# Selecting from crystals that contain gallium by formation energy

Problem: which of the 11 crystals that contain gallium has a formation energy of -0.60 eV/atom, to within 0.04 eV/atom? The formation energy is calculated with PET-MAD-S 1.6 in UPET, one candidate at a time. Earlier calculations give the volume per atom of each candidate, listed below.

| candidate | volume per atom (Å³) |
|---|---|
| CaGa2Sb2 (R-3m) | 28.03 |
| Ca4GaSb (R-3m) | 33.74 |
| Sc3GaN4 (P4/mmm) | 10.89 |
| Ga3InSb2P2 (R3m) | 25.88 |
| GaAlN2 (P4/mmm) | 8.81 |
| ScGa (CsCl type) | 18.65 |
| Al2GaIn5Sb2As6 (Pm) | 27.74 |
| Al2GaBN4 (I-42m) | 9.33 |
| GaInAs2 (R-3m) | 20.91 |
| GaInS3 (R32) | 20.17 |
| AlGa4InSb6 (P3m1) | 30.00 |

We are guided by earlier results for crystals that contain gallium: where the volume per atom is larger, the formation energy is mostly higher as well.

The first candidate is GaInAs2. Its formation energy comes out at -0.07 eV/atom. The result is too high, so a crystal with a smaller volume per atom comes next: Sc3GaN4, with a volume per atom of 10.89 Å³. It gives -1.69 eV/atom. Linearly, the target corresponds to a volume per atom of about 17.63 Å³. Among the remaining crystals, ScGa, with 18.65 Å³, is nearest. It gives -0.62 eV/atom. That matches the target within the tolerance, and the search is complete after three runs.